Using PET-OMat-S in UPET, we will search for the biaxial strain in the (100) plane at which the mean nearest-neighbour distance of Al4Ni3Pt (P4/mmm) comes to 2.5211 Å, allowing a deviation of 0.0008 Å. For this question, the allowed settings are -1, 0, +1 and +2 %. A run at any other setting is not possible.

As a first run, we take 0 %. This gives 2.5155 Å. So far the value is too low. Since stretching a crystal usually moves its atoms apart, the next setting should lie on the side this points to, so we try +2 %. It gives 2.5279 Å. Next, we draw a straight line through the last two points. It meets the target near +0.9 %, so we run at +1 %, the closest setting, and get 2.5212 Å. Since this lies within the tolerance, no further runs are needed.